# Finding the share of Te replaced by S at which SiSbTe3 (R-3) reaches a given effective hole mass

We want to find the share of Te replaced by S that brings the effective hole mass of SiSbTe3 (R-3) to 0.338 mₑ, with a tolerance of 0.030 mₑ, using rev-vdW-DF2 calculations in Quantum ESPRESSO. Runs are available only at 0, 33.3, 50 and 83.3 %, and no intermediate settings may be used.

Starting at 33.3 %, we find 0.572 mₑ. That lies too high, but with only one result we cannot yet tell which way to move. A second run at 50 % gives 0.648 mₑ. We went the wrong way, so we now calculate at 0 %, on the opposite side, and get 0.337 mₑ. Since this is close enough to the target of 0.338 mₑ, no further runs are needed. To hit 0.338 mₑ exactly, interpolation between the runs suggests a setting of about 0.1 %.